**Which of the crystals that contain tin meets the density target**

Using rev-vdW-DF2 in CP2K 2026.2, candidates from 10 crystals that contain tin are calculated in turn to find a density of 4.10 g/cm³, within 0.10 g/cm³.

The mean atomic mass is already known for every candidate and is listed below.

| candidate | mean atomic mass (u) |
|---|---|
| TiSnTeSe3 (P2_1/m) | 88.5 |
| Sn2Se3S (Pm) | 84.4 |
| Ca2SnO4 (Imma) | 37.6 |
| WSnTe4 (P3m1) | 135.5 |
| PtSnS4 (P2/m) | 73.7 |
| PtSnSe4 (C2/m) | 104.9 |
| SiGe4Sn3 (P-43m) | 84.3 |
| ZnCu2SnSeS3 (P1) | 60.8 |
| GeSn2Se3 (P-3m1) | 91.2 |
| LiPd2Sn (Heusler) | 84.6 |

Guide for the choice: in earlier results for crystals that contain tin, mean atomic mass and density mostly rise together, a higher mean atomic mass with a higher density. TiSnTeSe3 is calculated first and gives 5.58 g/cm³. That is too high, so the next candidate should have a lower mean atomic mass: ZnCu2SnSeS3, with 60.8 u, which gives 4.74 g/cm³. A straight line through the last two results puts the target at a mean atomic mass of about 39.7 u. Of those left, Ca2SnO4 comes nearest (37.6 u) and gives 4.11 g/cm³. The search ends here, with this crystal as the answer.